The question addressed here is which of 9 crystals with the half-Heusler structure reaches a maximum atomic spin moment of 4.10 μB, allowing a deviation of 0.10 μB. Candidates were calculated singly with PBE in SIESTA. Structural relaxation was carried out beforehand with PBEsol, and the resulting structures were used without further change.

Values of the density of states near the Fermi level from earlier calculations are available for all candidates and are shown in the table.

```
candidate,DOS within 0.2 eV of the Fermi level (states/eV per atom)
MnPdSb,0.3
MnPtSb,0.3
CoCuPt,1.2
MnCoSb,0.5
MnNiSb,0.2
VNiP,0.8
AlCoCu,1.0
VNiSi,1.3
NiCuPt,1.4
```

In earlier results for crystals with the half-Heusler structure, crystals with a higher density of states near the Fermi level have mostly shown a smaller maximum atomic spin moment. This observation is used to choose among the candidates. The first candidate is VNiP, whose maximum atomic spin moment comes out as 1.66 μB. As the result falls short of the target, the search moves to a lower density of states near the Fermi level. The next candidate, MnPdSb (0.3 states/eV per atom), yields 4.12 μB. The result falls within the tolerance, so this crystal is the one that was looked for, and the search ends after two runs.